For MoSi2 (I4/mmm), the density should come to 6.34 g/cm³, within 0.01 g/cm³. Calculations with PET-OMAD-S in UPET 0.3.1 determine the pressure needed. Calculations are available only at the following settings: 0, 2.5, 5 and 7.5 GPa.

We start at 2.5 GPa and obtain 6.42 g/cm³. The value so far is too high. Since pressure raises the density, the next run moves to 0 GPa, which gives 6.34 g/cm³. The search is complete, since the result now meets the target of 6.34 g/cm³ within the tolerance. It used two runs.